The question here is which of 10 crystals that contain sulfur has a band gap of 1.767 eV, within 0.090 eV. The band gap is calculated for one candidate at a time with r2SCAN+D3(BJ) in GPAW. Relaxed structures were taken from a prior step with r2SCAN. The mean atomic mass is already known for every candidate and is listed below.

```
candidate       structure  mean atomic mass (u)
Cd2HgTe2S            Imm2                   119
RbCuS2               Cmcm                    53
In2SeS             P4/mmm                    85
In4Cu4Se5S3          Imm2                    75
Sb2TeSeS               Cc                    96
Zn3HgS4                Pm                    66
Li2S                Pn-3m                    15
Rb2S         antifluorite                    68
InCuSeS        I2_12_12_1                    72
ZnAlAsS               R3m                    50
```

Among crystals that contain sulfur, a higher mean atomic mass has mostly gone with a smaller band gap in earlier results, and the choice of candidates follows this. For InCuSeS, the first candidate, the band gap comes out as 0.191 eV. Next comes Li2S, chosen for its lower mean atomic mass of 15 u because the last result was too low, and it yields 3.390 eV. Linear estimation from the last two results gives a mean atomic mass of about 44 u. Of the remaining crystals, ZnAlAsS, at 50 u, lies nearest, and it yields 1.814 eV. The tolerance is satisfied, which identifies this crystal as the one the search was looking for.